### Finding a wanted elastic constant C33 among crystals of space group P6_3/mmc

Which of 14 crystals of space group P6_3/mmc has an elastic constant C33 of 277 GPa, within 10 GPa? To answer this, the elastic constant C33 is computed with SevenNet-l3i5, using SevenNet 0.13.0, for one candidate at a time.

Values of the volume per atom for the candidates are known from earlier calculations and are collected below.

| candidate | volume per atom (Å³) |
|---|---|
| ScAlSe3 | 24.3 |
| LiSmO2 | 16.6 |
| MnAlNi | 12.3 |
| GaCuS2 | 19.9 |
| NaLiSe2 | 22.8 |
| LaAlSe3 | 28.2 |
| Nb2Al3C4 | 11.4 |
| ScZn4InO7 | 12.9 |
| HgBiO2 | 20.3 |
| TiAg3 | 17.7 |
| NiIrGe | 13.1 |
| YGaO3 | 12.8 |
| GaWN2 | 10.7 |
| Hf4AlN3 | 13.9 |

Earlier results for crystals of space group P6_3/mmc indicate that the volume per atom and the elastic constant C33 mostly move in opposite directions. Candidates with a larger volume per atom are therefore expected to have a lower elastic constant C33.

For the first candidate, NaLiSe2, the calculated elastic constant C33 is 47 GPa. Because the last result is too low, the search moves to a crystal with a smaller volume per atom, namely NiIrGe (13.1 Å³). The result is 328 GPa. A straight line through the last two results places the target at a volume per atom of about 14.9 Å³. Of the remaining candidates, Hf4AlN3 comes nearest, with 13.9 Å³, and it gives 271 GPa. The target is reached with Hf4AlN3, at 271 GPa. In total, three runs were needed.